# The band gap of crystals of four elements and a search for a chosen value

The question here was which of the 8 crystals of four elements reaches a band gap of 1.14 eV to within 0.10 eV. I used rVV10+U in VASP and calculated the candidates one after the other. All structures were taken from an earlier relaxation with PBEsol.

The table below lists the mean atomic mass of each candidate, which was already known.

| candidate | structure | mean atomic mass (u) |
|---|---|---|
| Ba2SrPb3O9 | Pm | 75 |
| CaZnSi2O6 | C2/c | 26 |
| NaLaTi2O6 | P4/mmm | 35 |
| Ba2SrTi3O9 | Pm | 43 |
| Sr2MnPbO6 | P-3m1 | 53 |
| CaCoSi2O6 | C2/c | 25 |
| Sr2MnSnO6 | P-3m1 | 44 |
| TiSiN2O | Cc | 24 |

I chose the next candidate based on earlier results for crystals of four elements, where a higher mean atomic mass usually comes with a smaller band gap.

I started with CaZnSi2O6, which gave 4.43 eV.

This was too high, so I chose a crystal with a higher mean atomic mass next: Ba2SrPb3O9, whose mean atomic mass is 75 u. It gave 0.00 eV.

To bring the result up, I went to Sr2MnSnO6, which has a lower mean atomic mass (44 u). Its result was 2.35 eV.

To bring the result down, I went to Sr2MnPbO6, which has a higher mean atomic mass (53 u). Its result was 1.14 eV.

I took this crystal as the answer, having made four runs.